**Determination of the pressure that sets the minimum direct gap of Lu2Ge2O5 (P-3m1)**

Target: a minimum direct gap of 1.850 eV for Lu2Ge2O5 (P-3m1), within 0.009 eV. Parameter: pressure. Method: HSE06@PBE in GPAW. Structures were taken from a prior relaxation with PBE. Runs are limited to 0, 1.5, 3, 4.5 and 6 GPa.

The first run, at 0 GPa, gives 1.942 eV. Run 1 was made at an extreme setting. Its result exceeds the target, which leaves the settings on one side as the only candidates. 3 GPa follows and yields 1.822 eV. The runs at 0 GPa and 3 GPa enclose the target. The intermediate setting 1.5 GPa gives 1.868 eV. No setting satisfies the tolerance. The neighbouring settings 1.5 GPa and 3 GPa bracket the target of 1.850 eV, and of these 1.5 GPa comes closest, with 1.868 eV. Interpolating linearly between them places 1.850 eV at about 2.1 GPa.